### Search for the pressure that gives LuSc2AlO6 (P-6m2) a target mean nearest-neighbour distance

The question is at which pressure the mean nearest-neighbour distance of LuSc2AlO6 (P-6m2) reaches 1.994 Å, within 0.001 Å. Calculations with PBEsol in the unnamed plane-wave code answer it. No runs can be made at settings other than 0, 1.5, 3 and 6 GPa.

Run 1: 6 GPa. Result: 1.984 Å. The current value is too low. It is known that pressure usually brings the atoms closer together. The next setting is chosen on that basis. The run uses 3 GPa. It gives 1.994 Å. The condition is fulfilled. No further runs are needed.